Finding the pressure that gives TaCrAlC (P-3m1) the wanted change in volume per atom

Question: at which pressure does TaCrAlC (P-3m1) reach a change in volume per atom of -2.11 %, to within 0.30 %? The answer comes from r2SCAN calculations run in GPAW 26.7.0. The available runs cover 5, 10, 15 and 20 GPa, and nothing in between or beyond.

We start at 10 GPa, which gives -4.37 %. This is too low. A single run can't tell us which way to move, so the next run is at 5 GPa, giving -2.31 %. That is within the tolerance, so the search stops here.